### A target band gap among crystals of space group P4/nmm that contain oxygen

We're looking through 8 crystals of space group P4/nmm that contain oxygen for a band gap of 3.183 eV, with a tolerance of 0.100 eV. The band gap of each candidate is calculated with LDA in GPAW 26.7.0 as we go. One thing to keep in mind is that the structures were relaxed beforehand with a different method, PBEsol. What we have to start with is the mean atomic mass of each one:

```
candidate	mean atomic mass (u)
CuBiSeO	91.87
RbNaO	41.49
NbPO5	29.12
KLaTiO4	41.41
CuBiTeO	104.03
WO3	57.96
KTiBiO4	51.42
Li2TiGeO5	23.82
```

Going by earlier results for crystals of space group P4/nmm that contain oxygen, those whose mean atomic mass is higher mostly have a band gap that is smaller. That steers the next pick. First up is KLaTiO4, at 2.384 eV. Below the target. Next is Li2TiGeO5, whose mean atomic mass is lower at 23.82 u, giving 3.522 eV. Drawing a straight line through these two points, the target falls near a mean atomic mass of 29.06 u. Closest among the remaining crystals is NbPO5 (29.12 u), which gives 3.211 eV. That matches 3.183 eV, so the search ends here after three runs.